Our goal: tune the pressure until the mean nearest-neighbour distance of Co3NiSi4 (R3) comes to 2.3475 Å, to within 0.0020 Å. Each run is a GFN1-xTB calculation done in tblite. Keep in mind that runs are possible only at 0, 4, 8 and 12 GPa, and at no other setting.

Starting at 12 GPa, we get 2.3374 Å. Here the physics tells us where to go: pressure usually brings the atoms closer together. Our value is too low, so we step to 8 GPa and get 2.3480 Å. This is close enough to 2.3475 Å, and we can stop after two runs.